Calculations with r2SCAN in VASP serve to establish the strain along [0001] under uniaxial stress at which Ta3AlC2 (P6_3/mmc) attains a volume per atom of 13.08 Å³, within 0.01 Å³. The available runs are restricted to the settings -2.25, -1.5, -0.75 and 0 %.

The first run, at 0 %, gives 13.24 Å³. As the current value is too high and stretching a crystal usually gives it more volume, the search moves to -1.5 %. The result there is 13.13 Å³. Drawing a straight line through the two most recent results gives about -2.18 % for the target. The run at -2.25 %, the nearest available setting, gives 13.08 Å³. This meets the target within the tolerance, and the search is concluded.